This study identifies, by calculation, the biaxial strain in the (001) plane required for the minimum direct gap of Li4Nb4SO7 (Cm) to equal 1.524 eV within 0.007 eV. All runs use BEEF-vdW as implemented in VASP. The crystal structures had previously been relaxed with r2SCAN. The search is restricted to the discrete settings 0, +0.75, +1.5 and +2.25 %.

An initial run at 0 % yields 1.558 eV. The starting setting lay at the end of the available range and produced a value that was too high. Only settings on one side are thus admissible, and +1.5 %, tested next, gives 1.475 eV. From a linear estimate through the last two points, the target should lie at roughly +0.61 %. At +0.75 %, the closest available setting, we obtain 1.520 eV. Agreement with 1.524 eV is thus achieved within the tolerance, concluding the search after three runs.